Which strain along [001] under uniaxial stress brings the volume per atom of MnNiSb (half-Heusler) to 16.482 Å³, within 0.010 Å³? Calculations with PBEsol, done in SIESTA 5.4.2, settle this. Only the settings -1.2, 0, +1.2 and +2.4 % can be computed.

At 0 %, the first run gives 16.552 Å³.

Result so far: too high. From physics, stretching a crystal usually gives it more volume. The search therefore continues with -1.2 %, which gives 16.486 Å³.

This matches 16.482 Å³ within the tolerance. The search stops after two runs.